**Adjusting the pressure to give La2ScFeO6 (P4/mmm) a chosen volume per atom**

The question here is at which pressure the volume per atom of La2ScFeO6 (P4/mmm) reaches 11.681 Å³, within 0.050 Å³. Calculations with PBEsol in the unnamed plane-wave code answer it. One thing to be aware of is that the setting cannot be varied freely. Runs are possible at 0, 5, 10 and 20 GPa and at no other values.

I started at 0 GPa, which gives 11.973 Å³.

The current result is too high, and pressure lowers the volume per atom. Putting those two together, the next setting to try was 5 GPa. It gave 11.670 Å³.

This is close enough to the target of 11.681 Å³, and the search ends after two runs.

Exactly 11.681 Å³ would lie at about 4.82 GPa, judging by interpolation between the runs.